For SiGe5 (Imm2), we search for the biaxial strain in the (001) plane that brings the volume per atom to 22.596 Å³, within 0.030 Å³. Each run uses Tersoff in LAMMPS. Only the settings -0.75, 0, +0.75 and +1.5 % are available for a run, and the search stays within them.

The search begins at 0 %, which gives 22.162 Å³.

The current result is too low. Since stretching a crystal usually gives it more volume, the next run moves to +0.75 %, which gives 22.378 Å³.

A linear estimate from the last two runs puts the target near +1.51 %. We run the nearest available setting, +1.5 %, and obtain 22.593 Å³.

This lies within the tolerance, so the search stops after three runs.